At which biaxial strain in the (0001) plane does the minimum direct gap of SiO2 (P3_121) come to 7.88 eV, within 0.01 eV? Calculations with HSE06@PBE in GPAW answer this. Before these calculations, the crystal structures had been relaxed with PBEsol. Results are available for -1, 0, +1 and +2 %, and nowhere in between.

A first calculation at 0 % yields 7.97 eV. One run cannot show the direction, and this one came out too high. The next run, at -1 %, gives 8.01 eV.

Following a straight line through the last two points, the target should be reached near +2.2 %. At +2 %, the closest available setting, the result is 7.88 eV. That result is close enough to 7.88 eV, and the search stops after three runs.